**Matching a target density within a set of crystals that contain tellurium**

Using rev-vdW-DF2 in VASP, we work through 11 crystals that contain tellurium, one at a time, in search of a density of 7.85 g/cm³ within 0.07 g/cm³. For all candidates, the mean atomic mass is known in advance, as the following table shows.

```
candidate      structure  mean atomic mass (u)
ScGaGe2Te5          P3m1                 99.77
Ga4Te3Se3           C2/m                 89.86
Bi2Sb2Te3SeS2         Cm                118.74
Sn2TeSe2S           P3m1                 92.50
NbPtTe2Se2          P2/m                116.85
YGe2SbTe5           P3m1                110.44
YGeSb3Te7           P3m1                118.33
ZrWTe4             P-6m2                130.91
Cr2SbTe2        P6_3/mmc                 96.19
TiMoTe2S2           P3m1                 77.19
IrTe6Cl3            R-3c                106.42
```

The choice follows a trend from earlier results for crystals that contain tellurium: where the mean atomic mass is higher, the density is mostly higher as well.

1. Our first calculation, for ScGaGe2Te5, gives a density of 5.95 g/cm³.
2. This is too low, so we turn to a crystal with a higher mean atomic mass: Bi2Sb2Te3SeS2, with 118.74 u, which gives 6.57 g/cm³.
3. Since the result is too low, the next candidate has a higher mean atomic mass. We choose ZrWTe4 (130.91 u) and obtain 7.87 g/cm³.

With this value within the tolerance, the search has found its crystal after three runs.